Finding the pressure that gives GaAs (zinc blende) the wanted lattice thermal conductivity at 300 K

The aim is to find the pressure at which GaAs (zinc blende) has a lattice thermal conductivity at 300 K of 39.2 W/(m K), to within 0.2 W/(m K). Each run uses PBEsol in GPAW. The accessible settings are limited to 0, 0.5, 1, 1.5 and 2 GPa.

Starting at 1 GPa, the calculation returns 37.8 W/(m K).

Since the value is too low and one run cannot indicate the direction, 0 GPa is tried next and gives 36.2 W/(m K).

A straight line through the last two runs reaches the target at about 1.88 GPa. The nearest available setting is 2 GPa, which gives 39.3 W/(m K).

With the target at 39.2 W/(m K), the result falls within the tolerance. The search therefore stops.